The question was which of 12 crystals that contain beryllium had a band gap of 4.457 eV, within 0.300 eV. We calculated the band gap one candidate at a time, with revTPSS in VASP. We did not relax the structures here. That had been done earlier with PBEsol. Each candidate came with a known mean atomic mass, shown below.

```
candidate,structure,mean atomic mass (u)
Be5CdSb4,P-42m,64.45
VBe12,I4/mmm,12.24
KBe2BO3F2,R32,17.10
ZnBeS2,P6_3mc,34.63
BeO,wurtzite,12.51
Ta2Be,I4/mcm,123.64
La2YScBe4O10,P1,33.76
ZnBe3Se4,P3m1,51.04
ZnBe3Cd2Te3Se3,P31m,78.08
KBe2BO3F2,R-3c,17.10
ZrBeSi,P6_3/mmc,42.77
LaYBe2O5,Cc,36.20
```

The choice followed earlier results for crystals that contain beryllium. In these, the band gap was mostly smaller where the mean atomic mass was higher.

A first calculation on KBe2BO3F2 (R32) gave a band gap of 6.577 eV. This was too high. We picked ZrBeSi, with a higher mean atomic mass of 42.77 u. The result was 0.000 eV. This was too low. We picked La2YScBe4O10, with a lower mean atomic mass of 33.76 u. The result was 4.420 eV. The crystal matched the target. We stopped here.